For Sc3In2N5 (I4/mmm), which share of In replaced by Al gives a density of 5.120 g/cm³, within 0.090 g/cm³? Each run is an r2SCAN calculation in VASP. The calculations can be done at 0, 25, 50, 75 and 100 % and at no other setting.

At 0 %, the first run gives 6.019 g/cm³.
A value that is too high at an end setting leaves one direction open. The search takes that direction. 25 % gives 5.595 g/cm³.
By a linear estimate the target lies near 53 %. The nearest setting available is 50 %. Result: 5.160 g/cm³.
That meets the tolerance, and the search stops after three runs.